For MgZnO2 (R-3m), the task is to find the strain along [1-100] under uniaxial stress at which the maximum zone-centre phonon frequency without LO shift equals 540.80 cm⁻¹ to within 0.40 cm⁻¹. The runs below are PBEsol calculations done in VASP. Calculations are available at -2.4, -1.6, -0.8 and 0 % and at no other settings.

At -2.4 %, the first run gives a value of 543.91 cm⁻¹. The first run used a setting at one end of the range, and its value came out too high. Only settings on one side remain, so the next run uses -0.8 %. It gives 537.48 cm⁻¹. A straight line through the last two runs reaches the target at about -1.63 %. The nearest available setting is -1.6 %, which gives 540.54 cm⁻¹. This is within the tolerance, so the search ends after three runs.